Which of the crystals of space group Pna2_1 has the wanted band gap

Here are 8 crystals of space group Pna2_1. We want one whose band gap comes to 3.804 eV, within 0.200 eV. Candidates are calculated one after another with r2SCAN in VASP. The crystal structures were relaxed beforehand with PBE.

Before any calculation, the mean atomic mass of every candidate is at hand:

```
candidate  mean atomic mass (u)
TiWC                         81
SiO2                         20
ZnSiN2                       30
GaInN2                       53
MgSiSb2                      74
MgSiN2                       20
InAlN2                       42
RbAlO2                       36
```

In earlier results for crystals of space group Pna2_1, those with a higher mean atomic mass mostly had a smaller band gap. This rule shapes which candidate comes next. We start with MgSiN2. The calculation gives 4.595 eV. This is above the target. A candidate with a higher mean atomic mass should help, and ZnSiN2 has one, at 30 u. Its result is 3.694 eV. That makes this crystal the answer. It took two runs to find it.